**Tuning Zn2Ge2AsP3 (C2) to a chosen lattice parameter c by varying the pressure**

Our aim is a lattice parameter c of 5.4430 Å for Zn2Ge2AsP3 (C2), within 0.0070 Å. The setting to vary is the pressure, and each run is a PBE calculation in Quantum ESPRESSO. Runs can be done at 0, 1.5, 3, 4.5 and 6 GPa, but not at any setting in between or beyond.

At 0 GPa, the first result is 5.5689 Å.
Physics helps here: pressure usually shortens the lattice parameters. As the current value is too high, we move to 3 GPa. The result is 5.4979 Å.
From a straight line through the two latest results, the target should be reached at about 5.3 GPa. Running at 6 GPa, the nearest option, gives 5.4381 Å.
This lies within the tolerance, and we stop here after three runs.